## Picking a crystal by net spin moment per atom from among crystals of space group Pmm2 that contain nickel

Which of these 9 crystals of space group Pmm2 that contain nickel has a net spin moment per atom of 0.592 μB? We accept anything within 0.050 μB and check candidates one by one with PBE calculations in the unnamed plane-wave code.

Earlier calculations give us the density of states near the Fermi level of every candidate, as listed here:

```
candidate   DOS within 0.2 eV of the Fermi level (states/eV per atom)
Ni3Ru3P4                                                        0.523
CoNiSn2                                                         0.571
CoNiGe2                                                         0.469
TaCo2Ni                                                         0.844
CoNiSi2                                                         0.362
MnFeCo2Ni4                                                      0.964
Co2NiMo                                                         1.184
NbCo2Ni                                                         0.899
MnNi2Pt                                                         0.885
```

Among crystals of space group Pmm2 that contain nickel, earlier results show that a higher density of states near the Fermi level mostly comes with a larger net spin moment per atom. This guides which candidate we try next.

1. The first candidate is CoNiSi2, which gives 0.089 μB.
2. As the result falls short of the target, CoNiSn2, with a higher density of states near the Fermi level of 0.571 states/eV per atom, is calculated next and gives 0.109 μB.
3. With the value below the target, TaCo2Ni is tried next for its higher density of states near the Fermi level of 0.844 states/eV per atom. The result is 0.556 μB.

That matches the target of 0.592 μB, and we can stop after three runs.